Objective: one of 10 crystals that contain bismuth with a minimum optical phonon frequency of 33.3 cm⁻¹, to within 2.0 cm⁻¹. Method: PET-OMat-S in UPET, one candidate per run. The bulk modulus of the candidates, known from previous calculations, is listed below.

| candidate | structure | bulk modulus (GPa) |
|---|---|---|
| In2CoNiBi2 | R3m | 69.3 |
| GaFe3Bi | R-3m | 87.4 |
| In4BiSbP2 | Pmm2 | 41.8 |
| GeBi2Te2Se2 | R-3m | 48.9 |
| Cr2BiAsO6 | R3 | 118.5 |
| Bi2SbTe3 | P-3m1 | 45.8 |
| K5Sr2Bi3 | I4/mmm | 14.0 |
| Lu3PdPt2Bi3 | Imm2 | 88.3 |
| CaCuBi | Pnma | 48.0 |
| Si2BiSbO8 | I-4m2 | 137.6 |

Earlier results for crystals that contain bismuth show that a higher bulk modulus mostly accompanies a higher minimum optical phonon frequency. This trend guides the choice of candidates.

Initial candidate: GaFe3Bi, with 66.1 cm⁻¹. This is above the target, so the next candidate has a lower bulk modulus: In4BiSbP2, with a bulk modulus of 41.8 GPa. It gives 32.3 cm⁻¹. This crystal is therefore identified as the one sought, and no further candidates are examined.